A search among crystals of four elements for a wanted value of shear modulus

The aim was to find, among 14 crystals of four elements, a crystal whose shear modulus is 83 GPa to within 4 GPa. Each candidate was calculated separately using SevenNet-l3i5+D3(BJ) in SevenNet 0.13.0. Listed here is the volume per atom of each candidate, as obtained in earlier calculations.

| candidate | structure | volume per atom (Å³) |
|---|---|---|
| AlInCu2O4 | Imm2 | 11.9 |
| Ba2ZrPbO6 | I4/m | 15.6 |
| SiGeSn2O8 | I-4m2 | 11.3 |
| In2Cu2Se3S | C2 | 23.5 |
| ScAlCu2O4 | P2/m | 11.3 |
| AlGaAg2S4 | I-4 | 21.1 |
| GaIn3Se3S | Pm | 27.6 |
| Sr5Ta2Nb2O15 | P-3m1 | 13.5 |
| Si2GeSnO8 | Cmm2 | 9.3 |
| InBPN | R3m | 14.0 |
| MgZnGe2O6 | Pmc2_1 | 9.4 |
| ZrHfCl4F4 | P2 | 22.3 |
| LaLu2YO6 | Pm | 13.8 |
| Al4GaAs4P | I-4 | 22.2 |

For crystals of four elements, previous results indicate that the volume per atom and the shear modulus tend to move in opposite directions: where the volume per atom is larger, the shear modulus is mostly lower. This informs the order of candidates.

The first candidate is AlGaAg2S4, with a calculated shear modulus of 14 GPa.

Since the result is below the target, I chose a crystal with a smaller volume per atom, namely MgZnGe2O6 (9.4 Å³), which gave 103 GPa.

Draw a straight line through the last two points. It reaches the target at a volume per atom of roughly 12.0 Å³. AlInCu2O4, at 11.9 Å³, is the closest match left. It gives 52 GPa.

The value is too low. Moving to a smaller volume per atom, the next candidate was SiGeSn2O8, with 11.3 Å³, and it gave 84 GPa.

This crystal is accordingly the one that was being looked for, and no further candidates need to be examined.